This search goes through 12 crystals with the cubic Laves structure for an elastic constant C44 of 37.25 GPa, within 3.00 GPa. PET-OMat-S calculations in UPET 0.3.1 treat one candidate at a time. The table lists the mean nearest-neighbour distance of each candidate, taken from earlier calculations.

```
candidate  mean nearest-neighbour distance (Å)
Co2Mo                                    2.467
CaAl2                                    2.998
YAl2                                     2.945
HfMo2                                    2.829
HfCo2                                    2.565
CsBi2                                    3.677
KBi2                                     3.588
MgAg2                                    2.922
NaBi2                                    3.516
ZrCd2                                    3.007
ThRu2                                    2.870
RbBi2                                    3.626
```

The choice is guided by earlier results for crystals with the cubic Laves structure: where the mean nearest-neighbour distance is larger, the elastic constant C44 is mostly lower.

1. RbBi2 comes first. Its elastic constant C44 is 13.98 GPa.
2. Below the target. NaBi2 has a smaller mean nearest-neighbour distance, 3.516 Å, and gives 11.02 GPa.
3. Contrary to the guide, NaBi2 moves the result away from the target. Other factors besides the mean nearest-neighbour distance matter here. The search continues. Since the value is too low, ZrCd2 is tried next for its smaller mean nearest-neighbour distance of 3.007 Å. It gives 38.95 GPa.

This crystal meets the target of 37.25 GPa, and the search ends after three runs.